### Biaxial strain in the (110) plane needed for a chosen mean nearest-neighbour distance in Co4NiSi10 (I4/mmm)

Which biaxial strain in the (110) plane brings the mean nearest-neighbour distance of Co4NiSi10 (I4/mmm) to 2.310 Å within 0.001 Å? Runs with PET-OMat-S in UPET answer this. We can only run the calculations at -3, -2, -1 and 0 %.

At 0 %, the first run gives 2.312 Å. The current value is too high, and stretching a crystal usually moves its atoms apart. We therefore try −2 % and get 2.303 Å. Between −2 % and 0 % the value crosses the target. The next run, at −1 %, gives 2.307 Å. We found no setting within the tolerance. The target of 2.310 Å lies between the values for −1 % and 0 %. Of these, 0 % is closer, at 2.312 Å. Interpolating between the two gives roughly −0.4 %.